### Selection of a crystal with a given minimum direct gap from crystals of space group C2

A minimum direct gap of 5.17 eV, to within 0.08 eV, is sought among 11 crystals of space group C2. One candidate at a time is calculated with TPSS in VASP. The geometries used here had been relaxed with r2SCAN. The mean atomic mass of each candidate is already known and is listed below.

| candidate | mean atomic mass (u) |
|---|---|
| Al2Ga3Sb5 | 87.19 |
| Al2B3Sb5 | 69.52 |
| Ge4Se7S | 72.95 |
| Si4Se7S | 58.10 |
| Si3GeO8 | 23.74 |
| AlInCdTe2S2 | 81.93 |
| Al2In3Sb5 | 100.72 |
| SnSeS | 76.58 |
| Sn4Se7S | 88.31 |
| Zr4Se7S | 79.15 |
| AlGaCdTe2S2 | 75.49 |

Among crystals of space group C2, those with a higher mean atomic mass have mostly been found to have a smaller minimum direct gap. The choice is guided accordingly.

1. Starting with Al2B3Sb5, the result is 1.33 eV.
2. Too low a value calls for a lower mean atomic mass, and Si3GeO8, with 23.74 u, is calculated next, yielding 5.19 eV.

The search is ended here, since this crystal is the one sought. It was found after two runs.